# A search over share of Sn replaced by Si for the wanted lattice parameter b of SnO2 (Pbcn)

Take SnO2 (Pbcn). We change its share of Sn replaced by Si until the lattice parameter b is 5.6499 Å, within 0.0300 Å. The calculations are r2SCAN, done in VASP. There are runs at 0, 25, 50, 75 and 100 %. Those are the only settings we can use.

First try: 50 %. That gives 5.4490 Å. Too low. With only one point, the direction is unclear. A second run at 0 % gives 5.7531 Å. A linear estimate from the last two points puts the target near 17 %. We run at 25 %, the closest available setting. That gives 5.5843 Å. Look at 0 % and 25 %, which sit next to each other. The target 5.6499 Å falls between their results. But neither one is close enough. Of the two, 25 % comes closest, at 5.5843 Å. Drawing a line between them, we would hit the target near 15 %.